The task is to find the biaxial strain in the (0001) plane at which ZrMoCN (P-3m1) has an in-plane stress of −8.42 GPa, to within 1.00 GPa. The calculations use PET-MAD-S 1.6 in UPET. We can only run the calculation at the following settings: -3, -1.5, +1.5 and +3 %.

The first run, at −1.5 %, gives −5.59 GPa. The current value is too high, and since more stretching needs more tensile stress, we choose −3 % for the next run. It yields −11.47 GPa. Neither −3 % nor −1.5 % comes within the tolerance, although the target of −8.42 GPa lies between their results. The closest is −1.5 %, with −5.59 GPa. A straight line between the two results reaches −8.42 GPa at about −2.2 %.